### Finding the share of Se replaced by S at which LiIn2BiSe2 (I-4m2) reaches a given mean nearest-neighbour distance

I looked for the share of Se replaced by S at which the mean nearest-neighbour distance of LiIn2BiSe2 (I-4m2) comes to 2.6058 Å, within 0.0020 Å, using HSE06 in the unnamed plane-wave code. The available settings for runs are 0, 25, 50, 75 and 100 %, and no others.

I started at 100 %, which gives 2.5588 Å. With the first run at the limit of the range giving a value that was too low, every remaining setting lies on one side of it. Next in line was 75 %, which gave 2.5662 Å. The value moved toward the target but did not reach it. At 25 %, further along, it is 2.6044 Å. That is close enough to 2.6058 Å, so no further runs are needed.